Suppose we need the density of In7As2P5 (R3m) to be 5.08 g/cm³, to within 0.01 g/cm³. At which strain along [0001] under uniaxial stress does that happen? Calculations with PBEsol in VASP can tell us. For this question, the allowed settings are -2.4, -1.2, 0, +1.2 and +2.4 %. A run at any other setting is not possible.

At 0 %, the first run comes out at 5.02 g/cm³. So far the value is too low. Since stretching a crystal usually lowers its density, the next setting should lie on the side this points to, so we try -2.4 %. It gives 5.08 g/cm³. Since this lies within the tolerance, no further runs are needed.